Setting the minimum direct gap of ZrGeO4 (I4_1/a) by variation of pressure

For ZrGeO4 (I4_1/a), the pressure is varied until the minimum direct gap comes to 4.233 eV within 0.010 eV. Method: LDA, program: GPAW 26.7.0. No settings other than 0, 5, 10 and 15 GPa can be run.

Run 1, at 0 GPa: 4.042 eV.

Since the first run, at the outermost setting, came out too low, the search is confined to the settings on one side of it. The next run, at 5 GPa, gave 4.139 eV.

A straight line through the last two runs reaches the target at about 9.8 GPa. The nearest available setting, 10 GPa, gives 4.227 eV.

This is within the tolerance, and the search ends.